# Finding the strain along [111] under uniaxial stress for a set transverse strain in MnGa4 (Im-3m)

Runs with PBE in GPAW determine the strain along [111] under uniaxial stress at which MnGa4 (Im-3m) has a transverse strain of 0.6 %, within 0.1 %. Only the settings -3, -1.5, +1.5 and +3 % are available for this search.

A first run at +3 % returns -0.6 %. So far the result is too low, and a crystal that is stretched in one direction usually shrinks across it. The next run therefore uses -1.5 % and yields 0.3 %. A straight line through the two latest results meets the target near -3.0 %. The closest available setting is -3 %, which gives 0.6 %. The value falls within the tolerance of the target, which ends the search.